Pressure needed for a given mean nearest-neighbour distance in YScAlN3 (I4mm)

This search looks for the pressure at which the mean nearest-neighbour distance of YScAlN3 (I4mm) comes to 2.058 Å, to within 0.001 Å. PBEsol calculations, run in VASP 6.6.1. We can compute at 0, 3, 6, 9 and 12 GPa, and at no setting in between.

Run 1: 0 GPa, result 2.063 Å.

Current result: too high. Because pressure usually brings the atoms closer together, 3 GPa is the setting to try next. The run gives 2.058 Å.

That meets the target of 2.058 Å within tolerance. Search closed after two runs.